Screening crystals of two elements by their band gap

The task is to find, among 11 crystals of two elements, one with a band gap of 5.6 eV (within 0.2 eV). Candidates are calculated one by one using RPBE in Quantum ESPRESSO. The structures come from an earlier relaxation with PBE.

The mean atomic mass of each candidate is known in advance and listed here.

| candidate | mean atomic mass (u) |
|---|---|
| ZrO2 (P4_2/nmc) | 41.1 |
| InAs (zinc blende) | 94.9 |
| ZrO2 (I4_1/amd) | 41.1 |
| PdTe2 (Pa-3) | 120.5 |
| FeSe (wurtzite) | 67.4 |
| SiO2 (I-4) | 20.0 |
| SrTe (rock salt) | 107.6 |
| SiO2 (Cc) | 20.0 |
| ZrCu (CsCl type) | 77.4 |
| IrO2 (rutile) | 74.7 |
| AgBr (rock salt) | 93.9 |

The choice is guided by earlier results for crystals of two elements. There, crystals with a higher mean atomic mass mostly had a smaller band gap.

Candidate one is ZrO2 (I4_1/amd), which gives 4.0 eV. That is too low, so next is a crystal with a lower mean atomic mass. This is SiO2 (I-4), at 20.0 u, and it gives 5.8 eV. That matches 5.6 eV within the tolerance, so this is our crystal.